### WMo2Si6 (C222): finding the biaxial strain in the (010) plane that gives a chosen in-plane stress

The target is an in-plane stress of 2.86 GPa for WMo2Si6 (C222), to within 0.50 GPa. Runs with PBEsol in VASP 6.6.1 at different values of the biaxial strain in the (010) plane are used to locate it. We were able to run the calculations at -1, -0.5, +0.5 and +1 %, and at no other settings.

The initial setting is −0.5 %, and it gives −2.68 GPa.

With the value too low, the choice of the next setting follows from the fact that more stretching needs more tensile stress. Accordingly, +0.5 % is tried next, and it yields 2.58 GPa.

After two runs, the setting +0.5 % gives 2.58 GPa and satisfies the target.